The question is at what biaxial strain in the (10-10) plane the in-plane stress of V2GaC (P6_3/mmc) reaches -8.01 GPa, to within 1.00 GPa. It is answered by calculations with HSE06 in the unnamed code. We can run at -2.4, -1.2, +1.2 and +2.4 % and at no other settings.

We begin at -1.2 %, which gives -5.41 GPa.

Current result too high. Physically, more stretching needs more tensile stress. That points towards -2.4 %, which returns -11.23 GPa. Neither -2.4 % nor -1.2 % is close enough, although -8.01 GPa lies between their results and no setting exists in between. The nearer of the two is -1.2 %, at -5.41 GPa. A linear estimate gives roughly -1.7 % for the target.